# Strain along the line at right angles to a shortest lattice vector under uniaxial stress needed to reach a target band gap in GeSb2Te3Se (single layer)

At which strain along the line at right angles to a shortest lattice vector under uniaxial stress does the band gap of GeSb2Te3Se (single layer) reach 0.49 eV, within 0.01 eV? This is answered here by calculations with PBEsol in VASP 6.6.1. The runs were limited to 0, +1.2, +2.4 and +3.6 %, and any answer has to be chosen from among these settings.

The search starts at 0 %, and the value there is 0.66 eV. The search began at one boundary of the settings, where the value proved too high. Moving to the only side left, it tries +2.4 % and finds 0.49 eV. That result is close enough to the target of 0.49 eV, and no further runs are needed.